## Finding a crystal with the right shear modulus among crystals that contain rhenium

Our question: among 14 crystals that contain rhenium, which one has a shear modulus of 53.2 GPa, to within 5.0 GPa? Each candidate is calculated separately with PET-MAD-S 1.6 in UPET 0.3.1.

Before we start, it helps to look at the volume per atom of each candidate, which is known from earlier calculations.

```
candidate,structure,volume per atom (Å³)
Zr3HfRe8,P3m1,17.379
TiTaRe2,P2/m,15.677
ReTeS,F-43m,21.316
RbReN2F2,C2/c,17.383
ReMoO6,Cmmm,14.618
ZrHf3Re8,P3m1,17.110
PtReTe2S2,Imm2,23.855
Re3WTe4S4,R3m,21.527
TaReSi4,C2/m,13.546
VPtIrRe,Pmm2,14.136
TaNbRe2,P2/m,16.118
HfReTe2S2,Imm2,24.593
ReW7,P-4m2,16.007
CsReN2F2,C2/c,19.443
```

A useful pattern from earlier results: among crystals that contain rhenium, a larger volume per atom mostly comes with a lower shear modulus. We will use this as a guide.

Starting with TiTaRe2, we get a shear modulus of 81.9 GPa. The result is above the target. Following the rule of thumb, we move to a larger volume per atom and choose Zr3HfRe8 (17.379 Å³), which gives 30.0 GPa. If the volume per atom and the result were linked by a straight line, the target would sit at about 16.618 Å³. We choose ZrHf3Re8, whose volume per atom of 17.110 Å³ is closest, and get 50.9 GPa. This is within the tolerance of the target, so this crystal is the one we were looking for.